Finding a crystal with a set elastic constant C44 among crystals of space group R-3c

The search covers 10 crystals of space group R-3c, looking for an elastic constant C44 of 63 GPa within 2 GPa. I calculated the elastic constant C44 for one candidate at a time, with PET-OMAD-S in UPET.

From earlier calculations, the volume per atom of each candidate is already known:

| candidate | volume per atom (Å³) |
|---|---|
| Al2S3 | 17.09 |
| Pd2PtBi3 | 22.23 |
| AlBO3 | 7.94 |
| CuAu2Sn3 | 21.18 |
| GaF3 | 11.84 |
| GaBO3 | 8.61 |
| InBO3 | 10.51 |
| LuBS3 | 20.57 |
| In2Se3 | 25.45 |
| Sc2Se3 | 23.56 |

Among crystals of space group R-3c, a larger volume per atom has mostly gone with a lower elastic constant C44 in earlier results. I used that to guide the choice. Starting with CuAu2Sn3, the calculated elastic constant C44 is 28 GPa. Too low, so the next choice is a crystal whose volume per atom is smaller. That is GaF3, at 11.84 Å³, and it comes out at 62 GPa. This crystal is the answer, since its result is within the tolerance of the target.